To find at which pressure the lattice parameter a of YSc2InO6 (R32) comes to 5.49 Å, within 0.01 Å, we ran calculations with PBEsol in GPAW. The available settings are limited to 0, 4, 8 and 16 GPa, and no runs are possible between or beyond them.

At 0 GPa, the first calculation gives 5.56 Å. So far the result is too high. It is known that pressure usually shortens the lattice parameters, and this points to 4 GPa as the next setting. That run gives 5.53 Å. A straight line through the last two runs reaches the target at about 9.3 GPa. The nearest available setting is 8 GPa, which gives 5.50 Å. This is within the tolerance, so the search ends here after three runs.

A complete record of the runs, kept in the order in which they were made, is given below.

| pressure (GPa) | a (Å) |
|---|---|
| 0 | 5.56 |
| 4 | 5.53 |
| 8 | 5.50 |